## Search among crystals that contain sulfur for a set elastic constant C11

Using the unnamed code with PBEsol, candidates among 13 crystals that contain sulfur are calculated one by one until one has an elastic constant C11 of 108.2 GPa, within 4.0 GPa.

From previous calculations, the volume per atom of each candidate is listed below.

| candidate | volume per atom (Å³) |
|---|---|
| ZnCuAgSiS4 (I-4) | 18.8 |
| Zn8Se3S5 (P3m1) | 20.4 |
| La2HS2F (P-6m2) | 18.2 |
| MgZn3TeS3 (P3m1) | 22.1 |
| Zn5Cd2Te6S (R3m) | 28.3 |
| Mg8Te3Se4S (R-3m) | 22.0 |
| NaAlS2 (I-42d) | 22.3 |
| GaCd2AgS4 (I-42m) | 22.8 |
| HfSnS4 (I-4) | 27.8 |
| ZrSiS (P4/nmm) | 16.6 |
| InAg2BS4 (I-4) | 19.6 |
| Cd5HgSeS5 (P31m) | 25.3 |
| Pb3TeSeS (P3m1) | 29.0 |

Among crystals that contain sulfur, a larger volume per atom mostly goes with a lower elastic constant C11, according to earlier results. The choice follows this.

The first calculation, for La2HS2F, gives 183.3 GPa.

The result is above target. Next comes GaCd2AgS4, whose volume per atom is larger at 22.8 Å³, and it gives 82.7 GPa.

A straight line through the last two results puts the target at a volume per atom of about 21.6 Å³. Nearest among those left is Mg8Te3Se4S (22.0 Å³), which gives 111.1 GPa.

It meets the target of 108.2 GPa. This is the crystal sought.